This search asks which of 15 crystals that contain gallium reaches a minimum direct gap of 1.50 eV, within 0.07 eV. The minimum direct gap is computed for a single candidate at each step, with G0W0@PBE in VASP 6.6.1. The crystal structures were relaxed beforehand with r2SCAN+D3(BJ).

We already have the mean atomic mass for all candidates, as listed below.

| candidate | structure | mean atomic mass (u) |
|---|---|---|
| Ga2In2Se3S | P3m1 | 79.76 |
| GaInSe2 | P-6m2 | 85.62 |
| GaIn3Se3S | P3m1 | 85.39 |
| GaIn3Te4 | P3m1 | 115.57 |
| GaS | P6_3/mmc | 50.89 |
| GaTe | R3m | 98.66 |
| Ga3InS4 | P3m1 | 56.53 |
| Ga4TeSeS2 | P3m1 | 68.70 |
| GaSe | R3m | 74.35 |
| Ga4Se3S | P3m1 | 68.48 |
| Ga2SeS | P-3m1 | 62.62 |
| Ga2TeSe | R3m | 86.50 |
| GaSe | P6_3/mmc | 74.35 |
| Ga3InTe4 | P3m1 | 104.30 |
| GaS | P-6m2 | 50.89 |

For crystals that contain gallium, earlier results suggest a simple guide: a higher mean atomic mass usually comes with a smaller minimum direct gap. We start with Ga3InTe4, whose minimum direct gap comes out as 1.16 eV. Too low. We move to GaTe, whose mean atomic mass is lower at 98.66 u, and get 1.52 eV. This is close enough, so the search ends with this crystal after two runs.